## Identifying a crystal with the target maximum gap near the Fermi level among zinc-doped crystals

Which of 10 zinc-doped crystals has a maximum gap near the Fermi level of 1.960 eV within 0.100 eV? The maximum gap near the Fermi level is calculated with rev-vdW-DF2 in VASP 6.6.1, one candidate at a time.

Earlier calculations give the following values of distance to the site's neighbours for the candidates.

```
candidate    crystal structure                                                              defect  mean distance to neighbours (Å)
GeBi2Sb2Te7               P3m1                                          Zn-doped, cell of 36 atoms                            3.140
MnPS3                     C2/m                                          Zn-doped, cell of 30 atoms                            2.570
WS2                   P6_3/mmc                                          Zn-doped, cell of 24 atoms                            2.462
CdCl2                     R-3m                                          Zn-doped, cell of 36 atoms                            2.503
Ge2Sb2Te5                P-3m1                                          Zn-doped, cell of 36 atoms                            3.042
GeBi4Se7                 P-3m1                                          Zn-doped, cell of 36 atoms                            3.040
GeSb4Te7                 P-3m1                                          Zn-doped, cell of 36 atoms                            3.138
SnBiSbTe4                  R3m                                          Zn-doped, cell of 28 atoms                            3.238
BiSbTe2Se                  R3m                                          Zn-doped, cell of 35 atoms                            3.094
BN                       P-6m2  Zn-doped, +1% biaxial strain in the (0001) plane, cell of 36 atoms                            1.884
```

For zinc-doped crystals, earlier results indicate that the maximum gap near the Fermi level is mostly smaller where the distance to the site's neighbours is larger. This guides the choice. Zn-doped BiSbTe2Se comes first and gives 0.302 eV. A smaller distance to the site's neighbours should raise the result, so Zn-doped WS2 (2.462 Å) is calculated next, giving 0.360 eV. Too low. The next candidate has a smaller distance to the site's neighbours: Zn-doped BN, at 1.884 Å, gives 2.822 eV. The search ended with no match. The guiding rule and the results so far place the distance to the site's neighbours of the wanted crystal between 1.884 Å and 2.462 Å. No untried candidate lies in this interval. Closest result: Zn-doped BN, with 2.822 eV.